## Matching a prescribed minimum direct gap within crystals that contain cadmium

Among 12 crystals that contain cadmium, one with a minimum direct gap of 4.502 eV within 0.100 eV is sought. Candidates are calculated one after another using PBE0@PBE in GPAW 26.7.0. All structures had been relaxed with PBEsol prior to the calculations reported here.

The mean atomic mass of each candidate is already known and is listed below.

| candidate | mean atomic mass (u) |
|---|---|
| Mg2CdO3 (I4/mmm) | 35 |
| Zn5CdS6 (P3m1) | 53 |
| CdSe3C (R-3c) | 72 |
| CaCd2As2 (P-3m1) | 83 |
| CdSnO3 (R-3) | 56 |
| ZnCd2Te3 (I-4m2) | 112 |
| Cd2PI (P3m1) | 96 |
| ZnCdSe2 (Cm) | 84 |
| CsCdCl3 (cubic perovskite) | 70 |
| Zn6CdHgS8 (P3m1) | 60 |
| ZnCd2S3 (I-4m2) | 64 |
| Mg3CdS4 (P-43m) | 39 |

Among crystals that contain cadmium, a higher mean atomic mass has in earlier results mostly gone together with a smaller minimum direct gap, and the selection follows this relation.

The first candidate is ZnCdSe2, with a minimum direct gap of 2.479 eV. Since the result is too low, Mg3CdS4 is chosen next for its lower mean atomic mass (39 u). Its calculation yields 4.455 eV. This crystal is therefore the one sought, and the search ends.